## A survey of crystals that contain arsenic in search of a wanted band gap

Which of 14 crystals that contain arsenic has a band gap of 0.530 eV, within 0.090 eV? We answer this by calculating candidates one by one with PBE0 in PySCF 2.15.1. These calculations start from structures previously relaxed with PBE. Below we list the mean atomic mass of all candidates, which is already known.

| candidate | structure | mean atomic mass (u) |
|---|---|---|
| CaCd2As2 | P-3m1 | 83 |
| BaLiAs | P-6m2 | 73 |
| Al3InAs4 | P-43m | 62 |
| Ge3As4 | P-43m | 74 |
| Al2SbAs | P3m1 | 63 |
| TaAsO4 | Cmmm | 53 |
| GaInAs2 | P-4m2 | 84 |
| Al3Sb2As | P3m1 | 67 |
| Al2In2Sb2AsP | Pmm2 | 79 |
| Al4As3P | I-42m | 45 |
| Al3SbAsP | P3m1 | 51 |
| InAs | zinc blende | 95 |
| AlIn2SbAs2 | I-4m2 | 88 |
| ZnSiAs2 | I-42d | 61 |

Earlier results help here. Among crystals that contain arsenic, those whose mean atomic mass is higher mostly have a band gap that is smaller, and this guides the choice. The search opens with Al2SbAs, whose band gap is 1.456 eV. Since the result is too high, we move to Al2In2Sb2AsP, whose mean atomic mass of 79 u is higher. Its result is 1.427 eV. The result is too high. Following the rule of thumb, we pick AlIn2SbAs2, which has a higher mean atomic mass of 88 u, and obtain 1.003 eV. Being above the target, this points to a higher mean atomic mass, so we try InAs at 95 u. It yields 0.519 eV. This is the crystal we wanted, and the search ended after four runs.